Finding the biaxial strain in the (100) plane that gives Fe3Co3Pb2C2 (Pmmm) a target density of states near the Fermi level

Using Quantum ESPRESSO at the PBEsol level, we searched for the biaxial strain in the (100) plane giving Fe3Co3Pb2C2 (Pmmm) a density of states near the Fermi level of 0.969 states/eV per atom, within 0.006 states/eV per atom. The settings open to us are limited to 0, +0.5, +1 and +1.5 %.

At +0.5 % the result is 1.002 states/eV per atom. The value lies above the target, so a second point at +1.5 % was calculated to fix the direction. It gives 0.942 states/eV per atom. The last two points, joined by a straight line, meet the target at about +1.05 %. We used +1 %, the nearest setting, which gives 0.968 states/eV per atom. That falls within the tolerance, which ends the search after three runs.